**Searching over the biaxial strain in the (100) plane for a target minimum direct gap in ZnCdW2O8 (P2)**

For ZnCdW2O8 (P2), which biaxial strain in the (100) plane gives a minimum direct gap of 2.983 eV, to within 0.007 eV? Calculations with PBE, run in CP2K 2026.2, will tell us. The crystal structures had been relaxed with PBEsol before these calculations were carried out. The set of available settings is limited to -1.5, 0, +1.5 and +3 %.

Starting at 0 %, we obtain 3.033 eV.

The value is too high. A second run, at +3 %, is needed to see which direction helps, and it gives 2.931 eV.

A linear estimate from the last two runs puts the target at about +1.5 %. The nearest setting we can use is +1.5 %, giving 2.985 eV.

As this falls within the tolerance, we stop the search, having made three runs in total.